Pressure needed to reach a target elastic constant C44 for BaTiO3 (R3m)

For BaTiO3 (R3m), runs with PBEsol in VASP search for the pressure that brings the elastic constant C44 to 65.9 GPa, within 5.0 GPa. Sampling is restricted to 0, 4, 8 and 16 GPa, with nothing in between.

First run: 16 GPa, giving 145.4 GPa.

Starting from an extreme setting gave a value that was too high. That leaves settings on one side only, and 8 GPa comes next, with a result of 80.9 GPa.

Moving further in the same direction, a run at 4 GPa yields 62.5 GPa.

This falls within the tolerance, so the search for 65.9 GPa ends with three runs.

For exactly 65.9 GPa, interpolation gives about 4.74 GPa.